Which pressure brings the mean nearest-neighbour distance of TiTaRu2 (Heusler) to 2.682 Å, within 0.002 Å, can be answered with revPBE calculations in SIESTA 5.4.2, and that is what was done here. The choice is restricted to 0, 3, 6 and 12 GPa, since those are the only settings at which runs can be made.

The first run, at 0 GPa, gives 2.725 Å.
The value so far is too high, and since pressure usually brings the atoms closer together, the next setting to try is 6 GPa, which gives 2.702 Å.
Drawing a straight line through the two most recent points puts the target near 11.2 GPa, so the next run is at 12 GPa, the closest setting available, and it yields 2.682 Å.
This is close enough to the target of 2.682 Å, and the search ends after three runs.

All of the runs mentioned so far are collected below, in the order in which they were made.

```json
[
  {"pressure (GPa)": 0, "mean nearest-neighbour distance (Å)": 2.725},
  {"pressure (GPa)": 6, "mean nearest-neighbour distance (Å)": 2.702},
  {"pressure (GPa)": 12, "mean nearest-neighbour distance (Å)": 2.682}
]
```